This section searches for the share of Fe replaced by Cd that brings the density of states near the Fermi level of FeO (P4_2/mmc) to 0.11 states/eV per atom, within 0.04 states/eV per atom. All runs use PBE in the unnamed code. The calculations are possible at 0, 25, 50, 75 and 100 % and at no other setting.

The search starts at 75 %, where the result is 0.33 states/eV per atom.

This is too high, and one run does not show which way to move, so we make a second run at 50 %. It gives 0.51 states/eV per atom.

We reverse the direction and run at 100 %, on the other side, which gives 0.11 states/eV per atom.

This meets the target of 0.11 states/eV per atom within the tolerance, and the search finishes after three runs.